Finding the thickness of a film with (100) faces that gives Ti2N (rutile) a chosen surface energy

At which thickness of a film with (100) faces does Ti2N (rutile) reach a surface energy of 2.941 J/m², within 0.009 J/m²? We answer this with PBEsol calculations in Quantum ESPRESSO. We can run at 4.9, 7.4, 9.8 and 12.3 Å only.

A first run at 9.8 Å returns 3.107 J/m².

The value is above the target. With only one point, the direction is unclear, so we try 4.9 Å and get 2.944 J/m². This lies within the tolerance of the target, so the search ends after two runs.